The aim was to find the strain along [001] under uniaxial stress for which InAs (zinc blende) has a transverse strain of 0.41 %, to a tolerance of 0.09 %. Calculations were carried out with LDA in CP2K 2026.2. Runs are available at -2.4, -1.2, +1.2 and +2.4 % and at no other settings.

The first calculation, at +2.4 %, gave -0.84 %. The current result was too low, and given that a crystal that is stretched in one direction usually shrinks across it, the appropriate next setting was +1.2 %. This run returned -0.43 %. A straight line through the last two points reaches the target at about -1.3 %. The nearest available setting is -1.2 %, which gave 0.45 %. The result is within the tolerance, and no further runs were needed. In total the search took three runs.